### Among crystals of space group R3, one with the right shear modulus

Among 9 crystals of space group R3, we look for one whose shear modulus is 26.71 GPa, give or take 3.00 GPa, using SevenNet-0 in SevenNet to calculate one candidate after another. The following table lists the mean nearest-neighbour distance of the candidates, known from earlier calculations.

| candidate | mean nearest-neighbour distance (Å) |
|---|---|
| YAl2GaO6 | 1.9500 |
| YScAl2O6 | 1.9476 |
| Si5Sn3 | 2.4890 |
| Sc2GaInSe6 | 2.6562 |
| AlGaIn2O6 | 1.9816 |
| YSc3In4O12 | 2.1232 |
| Sc2FeRuO6 | 2.0404 |
| Sc2GaInO6 | 2.0391 |
| Hf3Ge3N8 | 1.9077 |

Among crystals of space group R3, a larger mean nearest-neighbour distance has mostly gone with a lower shear modulus in earlier results, and the search uses this to pick candidates.

The search starts with Sc2GaInO6, whose shear modulus turns out to be 66.55 GPa. That is too high, so the next candidate should have a larger mean nearest-neighbour distance: Si5Sn3, at 2.4890 Å. It gives 11.58 GPa. The result is too low. Aiming higher, we pick a candidate with a smaller mean nearest-neighbour distance, namely YSc3In4O12 with 2.1232 Å, and obtain 57.42 GPa. With a target of 26.71 GPa, the search comes up empty. Judging by the results and the rule that shaped the search, a suitable crystal would need a mean nearest-neighbour distance between 2.1232 Å and 2.4890 Å. Among the candidates not yet tried, none lies in that band. The nearest result remains that of Si5Sn3, at 11.58 GPa.